Among 10 crystals that contain cadmium, a crystal with a formation energy of -0.63 eV/atom is sought, within a tolerance of 0.04 eV/atom. Each candidate is calculated in turn, with MACE-MPA-0 in MACE.

The table below lists the mean nearest-neighbour distance of the candidates, taken from previous calculations.

| candidate | structure | mean nearest-neighbour distance (Å) |
|---|---|---|
| Mg5CdSe4S2 | Cm | 2.5249 |
| CdHClO | P6_3mc | 1.7489 |
| CaLi4CdSn2 | R-3m | 2.8663 |
| ZnAl2In2CdO8 | Imm2 | 2.0025 |
| AlCdNO | Pmc2_1 | 1.9286 |
| Zn2Cd3GeO6 | P3m1 | 2.0537 |
| Zn2CdGeO4 | Pm | 1.9995 |
| Mg3Zn4CdTe8 | Pm | 2.7331 |
| ZnCd3O4 | P-6m2 | 2.2051 |
| Nb2Cd3Bi4 | P-43m | 2.8280 |

For crystals that contain cadmium, previous results indicate that the formation energy is mostly higher when the mean nearest-neighbour distance is larger. This is used to order the candidates.

1. First, AlCdNO was calculated, giving -1.36 eV/atom.
2. The result falls short of the target. The next candidate is therefore Mg5CdSe4S2, whose mean nearest-neighbour distance is larger at 2.5249 Å. Its result was -1.20 eV/atom.
3. As the value is too low, the search moved to a larger mean nearest-neighbour distance, choosing Nb2Cd3Bi4 (2.8280 Å). The calculation gave 0.37 eV/atom.
4. A linear estimate from the last two results placed the target at a mean nearest-neighbour distance of about 2.6349 Å. The nearest candidate left was Mg3Zn4CdTe8 (2.7331 Å), which gave -0.63 eV/atom.

The result matches the target of -0.63 eV/atom, so this is the crystal that was looked for. The search took four runs.